At which share of Ga replaced by Al does the density of CaGa4O7 (C2/c) come to 2.957 g/cm³, within 0.070 g/cm³? I tried to answer this with PBE calculations in CP2K. Only the following settings could be computed: 0, 25, 50, 87.5 and 100 %.

I began with 0 %, which gives 4.186 g/cm³. At the edge of the available range, the first setting gives a value above the target. The search is thus restricted to one side. Setting 50 % is tried next and yields 3.540 g/cm³. Fitting a straight line to the last two runs points to about 95 %. The nearest setting, 100 %, gives 2.811 g/cm³. By a straight line through the last two points, the target should lie around 90 %. At 87.5 %, the nearest setting, the result is 3.000 g/cm³. This falls within the tolerance, and I stopped there.